**Net spin moment per atom among films that contain oxygen**

Goal: find, among 12 films that contain oxygen, a crystal whose net spin moment per atom is within 0.030 μB of 1.000 μB. The net spin moment per atom of each candidate is calculated separately with LDA in the unnamed plane-wave code.

The table below lists the mean nearest-neighbour distance of every candidate, taken from earlier calculations.

```json
[
  {"candidate": "Cd3NiO4(10-10)", "crystal structure": "–", "film": "12 Å, Ni at the surface", "mean nearest-neighbour distance (Å)": 2.02},
  {"candidate": "MnMoO4(001)", "crystal structure": "P2/c", "film": "9.5 Å", "mean nearest-neighbour distance (Å)": 1.85},
  {"candidate": "Cd3CuO4(10-10)", "crystal structure": "–", "film": "12 Å, Cu at the surface", "mean nearest-neighbour distance (Å)": 2.02},
  {"candidate": "MnO2(100)", "crystal structure": "Pnma", "film": "9.0 Å", "mean nearest-neighbour distance (Å)": 1.81},
  {"candidate": "Mn2SO3(100)", "crystal structure": "–", "film": "9 Å, S at the surface", "mean nearest-neighbour distance (Å)": 1.89},
  {"candidate": "Mn2SeO3(100)", "crystal structure": "–", "film": "9 Å, Se at the surface", "mean nearest-neighbour distance (Å)": 1.93},
  {"candidate": "Hf2V2SeO7(010)", "crystal structure": "–", "film": "13 Å, Se at the surface", "mean nearest-neighbour distance (Å)": 1.98},
  {"candidate": "TiVO4(010)", "crystal structure": "Cmmm", "film": "9.7 Å", "mean nearest-neighbour distance (Å)": 1.86},
  {"candidate": "Hf2V2SO7(010)", "crystal structure": "–", "film": "13 Å, S at the surface", "mean nearest-neighbour distance (Å)": 1.97},
  {"candidate": "HfVO4(010)", "crystal structure": "–", "film": "13 Å, O at the surface", "mean nearest-neighbour distance (Å)": 1.91},
  {"candidate": "TiAlO3(11-20)", "crystal structure": "R3c", "film": "9.8 Å", "mean nearest-neighbour distance (Å)": 1.85},
  {"candidate": "Li2FeNiO4(100)", "crystal structure": "I-4m2", "film": "5.9 Å", "mean nearest-neighbour distance (Å)": 1.88}
]
```

Earlier results show a trend for films that contain oxygen. Those whose mean nearest-neighbour distance is larger mostly have a smaller net spin moment per atom, and this guides the selection.

The search begins with HfVO4(010), which gives 0.167 μB.

The result falls short of the target. Moving to a smaller mean nearest-neighbour distance, we take MnO2(100) (1.81 Å), which gives 1.000 μB.

The search therefore ends: this is the crystal sought.